Picking a crystal by minimum direct gap among crystals that contain magnesium

We search 11 crystals that contain magnesium for a minimum direct gap of 1.344 eV, within 0.060 eV, using PBE calculations in GPAW 26.7.0, one candidate after another. From earlier calculations, the volume per atom is already known for each candidate:

| candidate | structure | volume per atom (Å³) |
|---|---|---|
| Mg3Se2S | P3m1 | 25.557 |
| Mg4PCl5 | P-62m | 25.046 |
| K2MgZrO4 | F-43m | 22.306 |
| MgZnBeTe3 | P3m1 | 28.658 |
| LuMgScO4 | I4mm | 11.549 |
| Mg6Se5S | P3m1 | 26.212 |
| MgCd3Te4 | Amm2 | 35.480 |
| Mg2Cd2Te2SeS | Pmm2 | 30.400 |
| SrMgTi2O6 | I4mm | 13.464 |
| Mg2SeS | R-3m | 19.309 |
| MgZnAl4Se8 | F-43m | 22.316 |

In earlier results for crystals that contain magnesium, crystals with a larger volume per atom mostly show a smaller minimum direct gap. That is the rule used here to select candidates.

The search begins with Mg6Se5S, whose minimum direct gap is 2.654 eV.

With the value above the target, MgCd3Te4 is chosen for its larger volume per atom of 35.480 Å³. It yields 0.956 eV.

Too low. A smaller volume per atom is needed, so Mg2Cd2Te2SeS (30.400 Å³) is next, giving 1.127 eV.

That is too low, so the next candidate should have a smaller volume per atom: MgZnBeTe3, with 28.658 Å³. It gives 1.744 eV.

No untried candidate has a volume per atom between 28.658 Å³ and 30.400 Å³, which is where the results so far and the search rule place the wanted crystal. With that, the search is over after four runs. The nearest value came from Mg2Cd2Te2SeS: 1.127 eV.